Which pressure gives NaYGe2O6 (P4/mmm) the wanted lattice parameter a

The task was to set the pressure so that NaYGe2O6 (P4/mmm) had a lattice parameter a of 3.68 Å, within 0.01 Å. Calculations with PBEsol in GPAW answered it. The available settings were 0, 4, 8 and 16 GPa. No others could be used.

We started at 0 GPa. The result was 3.72 Å.

So far the result was too high. It is known that pressure usually shortens the lattice parameters. That pointed to 4 GPa as the next setting. The run gave 3.70 Å.

The linear estimate from the last two runs was about 8.0 GPa. The nearest setting we could use was 8 GPa. There the value was 3.68 Å.

This was within the tolerance. The search stopped.